The target is a mean nearest-neighbour distance of 2.5618 Å for CdS (wurtzite), within 0.0010 Å. The setting to vary is biaxial strain in the (0001) plane. Each run uses r2SCAN in VASP. The settings at which a calculation may be performed are restricted to 0, +1.5, +3 and +4.5 %.

The first result is 2.5467 Å. It comes from the run at 0 %. So far the result was too low. It is known that stretching a crystal usually moves its atoms apart. That pointed to +3 % as the next setting. The run gave 2.5696 Å. A linear estimate puts the target near +2.0 %. The nearest setting available is +1.5 %. There the result is 2.5617 Å. The value is close enough to the target. No further runs are needed.